## Search over biaxial strain in the (11-20) plane for a target density of Si4GeSnC4 (P3m1)

I wanted to find the biaxial strain in the (11-20) plane at which the density of Si4GeSnC4 (P3m1) reaches 4.40 g/cm³, within 0.01 g/cm³, using PBE calculations in GPAW 26.7.0. Calculations can be carried out at -1.6, -0.8, 0, +0.8 and +1.6 % and at no other setting.

At 0 %, the first result was 4.35 g/cm³.

The last value was too low. Because stretching a crystal usually lowers its density, I chose −0.8 % for the next run, and it gave 4.40 g/cm³. The result lies within the tolerance of the target, so no further runs are needed.